For ZnHgSe2 (Pna2_1), we search for the thickness of a film with (100) faces that gives a band gap of 1.93 eV within 0.03 eV, using HLE16 in VASP 6.6.1. The calculations start from structures already relaxed with HSE06. A run is possible at 3.6, 7.2, 10.7 and 14.3 Å, and at no setting in between or beyond.

The first run, at 14.3 Å, gives 1.59 eV.

The search opens at the extreme setting, and the result falls short of the target. Settings on one side are all that is left, and the next run, at 10.7 Å, yields 1.72 eV.

The value moves toward the target without reaching it. We continue to 3.6 Å and obtain 2.17 eV.

The target lies between the results at 3.6 Å and 10.7 Å, so the next run goes to 7.2 Å, between them. It gives 1.92 eV.

This lies within the tolerance, so the search stops.